# Candidate selection for a required volume per atom among crystals of two elements

The task is to find which of 15 crystals of two elements has a volume per atom of 9.5 Å³, to within 0.7 Å³. The volume per atom is calculated for one candidate at a time with rVV10 in VASP.

The mean atomic mass of each candidate is already known and is listed below.

| candidate | mean atomic mass (u) |
|---|---|
| BN (zinc blende) | 12.41 |
| TiAl3 (I4/mmm) | 32.20 |
| RuGe (Pnma) | 86.85 |
| TaN (rock salt) | 97.48 |
| WSe3 (ReO3 type) | 105.19 |
| SnO (P4/nmm) | 67.35 |
| ReTe2 (P6_3/mmc) | 147.14 |
| PbS (rock salt) | 119.63 |
| WTe2 (CdI2 type) | 146.35 |
| CrBr3 (R-3) | 72.93 |
| Hf2Sb (P4/nmm) | 159.58 |
| VCl3 (R-3) | 39.32 |
| CoSn (NiAs type) | 88.82 |
| MoS2 (P6_3/mmc) | 53.36 |
| CO2 (rutile) | 14.67 |

In crystals of two elements, earlier calculations show the volume per atom tending to be larger when the mean atomic mass is higher. Candidates are chosen with this in mind.

SnO was calculated first and gives 18.7 Å³.

Being too high, this points towards a lower mean atomic mass. The candidate BN, with a mean atomic mass of 12.41 u, gives 6.0 Å³.

From the last two results, a linear estimate puts the target at a mean atomic mass of roughly 27.55 u. Among those left, TiAl3 is nearest with 32.20 u. It yielded 15.9 Å³.

The last two results, joined by a straight line, point to a mean atomic mass of about 19.41 u. CO2, with 14.67 u, is the closest remaining candidate and gives 13.6 Å³.

Search closed after four runs. On the results to date and the rule used to guide the search, the required crystal should have a mean atomic mass between 12.41 u and 14.67 u. None of the candidates not yet tried falls within that range. The nearest result was that of BN, at 6.0 Å³.